**Screening crystals that contain tellurium by minimum direct gap**

Which of 12 crystals that contain tellurium has a minimum direct gap of 0.426 eV, within 0.060 eV? The minimum direct gap is calculated with PBE in FLEUR for one candidate at a time. The crystal structures had been relaxed beforehand with r2SCAN. The candidates and their known mean atomic masses are as follows.

| candidate | mean atomic mass (u) |
|---|---|
| MgZn3Te4 (Amm2) | 91.36 |
| Cd2TeSe (P-4m2) | 107.85 |
| Sn4Te2SeS (Pm) | 105.13 |
| Zn2TeSe (R3m) | 84.33 |
| Rb4TeS (R-3m) | 83.59 |
| GeTe (rock salt) | 100.11 |
| Li2Te (antifluorite) | 47.16 |
| InTlTe2 (I4/mcm) | 143.60 |
| Cd2TeSe (P3m1) | 107.85 |
| Y2Te2O (P-6m2) | 89.80 |
| CdPbTe2 (I4/mcm) | 143.70 |
| ZnTe (zinc blende) | 96.49 |

The choice of candidates rests on earlier results for crystals that contain tellurium: in these, a higher mean atomic mass usually comes with a smaller minimum direct gap.

The first candidate is InTlTe2, whose minimum direct gap comes out as 0.740 eV. The result is too high. The next candidate therefore has a higher mean atomic mass: CdPbTe2, at 143.70 u, which gives 0.417 eV. This crystal meets the target, and the search ends after two runs.